To determine at which pressure the density of AuO2F6 (P-1) comes to 5.3 g/cm³ (within 0.1 g/cm³), we performed a series of r2SCAN+D3(BJ) calculations with VASP 6.6.1. Runs can be carried out only at 0, 1.5, 3 and 4.5 GPa, with no intermediate settings.

At 0 GPa, the initial run returns 5.1 g/cm³. With the current value too low, the choice of the next setting follows from the fact that pressure raises the density. Accordingly, 1.5 GPa is calculated next and yields 5.3 g/cm³. Since this is within the tolerance, the search is complete after two runs.